The question is this. At which biaxial strain in the (001) plane does the density of Zr5CN4 (C2/m) reach 6.95 g/cm³, within 0.01 g/cm³? We answer it with calculations using PBEsol in VASP. The available settings are limited to 0, +1, +2 and +3 %. Other settings cannot be computed.

A first calculation at 0 % gives 7.25 g/cm³. Here the result is too high. Since stretching a crystal usually lowers its density, we can tell where to look rather than guess. The next run uses +1 %, and it yields 7.15 g/cm³. Drawing a straight line through the last two results, we expect the target near +3.0 %. We run at +3 %, the closest setting available, and obtain 6.95 g/cm³. The result lies within the tolerance, so no further runs are needed.